Fermi velocity of NbC (rock salt) as a function of pressure

The aim of this series of runs is to find the pressure at which the Fermi velocity of NbC (rock salt) reaches 8.335 ×10⁵ m/s, within 0.005 ×10⁵ m/s. Each run is a PBEsol calculation in CP2K 2026.2. The settings available for runs are 0, 1.5, 3 and 4.5 GPa, and each run uses exactly one of them.

At 0 GPa, the starting point, the calculation yields 8.240 ×10⁵ m/s. The search began at one end of the settings, where the result turned out too low. Only one direction was left open after that, and the following run, at 1.5 GPa, gave 8.272 ×10⁵ m/s. According to a linear estimate based on the last two runs, the target is reached at about 4.5 GPa. The nearest available setting is 4.5 GPa, where the result is 8.334 ×10⁵ m/s. The result falls within the tolerance around the target 8.335 ×10⁵ m/s, which ended the search after three runs.